Which of these 9 crystals that contain zinc has a band gap of 1.85 eV, within 0.07 eV? Each candidate is calculated in turn, with SG4 in VASP.

Below is the mean nearest-neighbour distance for each candidate, taken from earlier calculations.

| candidate | structure | mean nearest-neighbour distance (Å) |
|---|---|---|
| MgZn2O3 | P-3m1 | 2.118 |
| ZrZnCu2Se4 | I-42m | 2.421 |
| Cu2ZnSnSe4 | I-4 | 2.419 |
| ZnSnTe2 | P-3m1 | 2.947 |
| SrZn2As2 | P-3m1 | 2.639 |
| Cu2ZnSnSe4 | I-42m | 2.417 |
| ZnCu2GeTe4 | Ama2 | 2.551 |
| ZnSnP2 | I-42d | 2.396 |
| ZnS | wurtzite | 2.319 |

For crystals that contain zinc, a larger mean nearest-neighbour distance mostly goes with a smaller band gap. We use this to pick the next candidate.

Start with ZnCu2GeTe4. Result: 0.00 eV. The value falls short. The choice moves to a smaller mean nearest-neighbour distance: MgZn2O3, at 2.118 Å. It gives 1.80 eV. This is the crystal that was sought.